This section finds the share of Nb replaced by Ta giving NbGaO4 (I-4m2) a density of 6.59 g/cm³, within 0.10 g/cm³, using PBEsol calculations in the unnamed code. The data set contains runs at 0, 25, 50, 75 and 100 % and at no other settings.

The first run, at 25 %, gives 5.66 g/cm³. The result is too low. A second point at 50 % is needed to establish the direction. It gives 6.16 g/cm³.

A straight line through the last two runs reaches the target at about 71 %. The nearest available setting is 75 %, which gives 6.65 g/cm³. That lies within the tolerance, so no further runs are made.